To find the biaxial strain in the (100) plane at which the density of ZrHfO4 (Pc) comes to 7.655 g/cm³ (within 0.010 g/cm³), I ran PBE calculations in VASP 6.6.1. As for the grid, it covers -1.5, -0.75, 0, +0.75 and +1.5 % and nothing in between, since no other settings could be run.

First try: −0.75 %, which gives 7.869 g/cm³. Here the physics helps: stretching a crystal usually lowers its density. With the current value too high, the search moves to 0 %, giving 7.795 g/cm³. From a linear estimate through the last two runs, the target should be near +1.42 %. The closest available setting, +1.5 %, gives 7.649 g/cm³. That matches 7.655 g/cm³ within tolerance, so the search is done.